Finding a crystal with a set volume per atom among crystals that contain caesium

Which of 15 crystals that contain caesium had a volume per atom of 47.92 Å³, within 0.80 Å³? We calculated one candidate after another with PET-OMat-S in UPET.

The mean atomic mass was already known for each candidate and is listed below.

| candidate | mean atomic mass (u) |
|---|---|
| Cs3BiSbI9 (P3m1) | 133.7 |
| Cs2PdPt2Se4 (Fmmm) | 119.8 |
| Cs2SnPbI6 (Pmn2_1) | 135.3 |
| CsCu2Br3 (Cmcm) | 83.3 |
| CsSnCl3 (cubic perovskite) | 71.6 |
| CsLuScAsC (Pmm2) | 88.0 |
| CsRbSn2Cl6 (P4/mmm) | 66.8 |
| Cs2SnI4Br2 (Imm2) | 116.9 |
| Cs2InBiBr6 (Fm-3m) | 106.9 |
| CsSrAl7Ge (P4mm) | 48.2 |
| CsTaS3 (P6_3mc) | 82.0 |
| Cs2HfPCl (P-6m2) | 102.1 |
| Cs4AuRhC4 (P-3m1) | 88.0 |
| Cs2InCuCl6 (Fm-3m) | 65.7 |
| Cs2GePbI6 (P4/mmm) | 130.7 |

Among crystals that contain caesium, earlier results had shown that the volume per atom was mostly larger where the mean atomic mass was higher. We used this to pick candidates.

The volume per atom of Cs2HfPCl, the first candidate, was 39.93 Å³.

The value fell short of the target, so we moved to a higher mean atomic mass and took Cs2GePbI6 (130.7 u), which gave 48.09 Å³.

It met the target of 47.92 Å³, so no further crystals were examined.